# Young's modulus of Ta2N (P-31m) and the share of N replaced by C required for a given value

The task is to find the share of N replaced by C at which Ta2N (P-31m) has a Young's modulus of 356.29 GPa, to within 3.00 GPa. The answer is sought through PET-MAD-S 1.6 calculations in UPET 0.3.1. The available runs are limited to the settings 0, 33.3, 66.7 and 100 %.

The first calculation, at 33.3 %, yields 314.34 GPa. Since the result is too low and its trend with the setting is not yet known, a further run follows at 100 %, with 354.50 GPa. The result meets the target within the tolerance, and the search stops here, after two runs.